# Screening films that contain aluminium by ionisation energy

Using GPAW 26.7.0 at the PBE0@PBE level, we looked for a crystal among 15 films that contain aluminium whose ionisation energy is 6.484 eV, within 0.100 eV, one calculation at a time. The geometries used here come from an earlier relaxation with PBE.

The table gives the band gap of each candidate, taken from earlier calculations.

```
candidate         crystal structure                    film  band gap (eV)
Al2InN3(11-20)                 P3m1                   9.8 Å          2.849
AlGa2As2P(11-20)               P3m1                   8.0 Å          2.495
Al6Ga4As5P5(100)                  –   8 Å, P at the surface          2.565
AlGa3InP5(100)                    –  9 Å, In at the surface          2.578
AlH3(11-20)                    R-3c                  11.2 Å          3.481
AlGa4As5(010)                    Cm                   6.1 Å          1.647
AlGaO3(100)                    C2/m                   5.9 Å          5.458
AlB2P3(110)                  Cmc2_1                  10.3 Å          2.393
AlAs(11-20)                wurtzite                   4.0 Å          3.442
Al2SeS(100)                  Pmn2_1                   7.5 Å          2.999
InAlN2(010)                  Pmc2_1                  11.6 Å          2.661
HfAlN2F(11-20)                P-6m2                   6.6 Å          1.929
AlNO4(100)                      I-4                   4.6 Å          5.769
Al2SbP(11-20)                   R3m                   4.1 Å          3.219
Al2CS(11-20)                    R3m                   6.9 Å          2.659
```

Going by earlier results for films that contain aluminium, candidates with a larger band gap should mostly have a higher ionisation energy, so the choice is made on that basis. For Al6Ga4As5P5(100), the first candidate, the ionisation energy is 6.156 eV. Below the target, hence a larger band gap: Al2SeS(100), with 2.999 eV, gives 6.771 eV. A linear estimate from the last two points suggests a band gap near 2.796 eV. The closest remaining candidate is Al2InN3(11-20), at 2.849 eV, giving 6.394 eV. This is the crystal sought, so the search ends here.